At which strain along [010] under uniaxial stress does the volume per atom of WMo2Si5Ge (Cm) reach 13.62 Å³, within 0.02 Å³? Calculations with MACE-MPA-0 in MACE 0.3.16 answer this. Runs could be performed at -3.6, -2.4, -1.2 and 0 % and at no other settings.

To begin with, a run at -3.6 % gives 13.51 Å³. Here the value was too low, and stretching a crystal usually gives it more volume. The next setting chosen on that basis was -1.2 %, giving 13.71 Å³. A straight line through the last two runs reaches the target at about -2.3 %. The nearest available setting is -2.4 %, which gives 13.61 Å³. That result is within the tolerance, and no further runs were needed.

The runs described above are collected in the table below, in the order in which they were carried out.

\begin{tabular}{lr}
\hline
strain (\%) & volume per atom (Å³) \\
\hline
-3.6 & 13.51 \\
-1.2 & 13.71 \\
-2.4 & 13.61 \\
\hline
\end{tabular}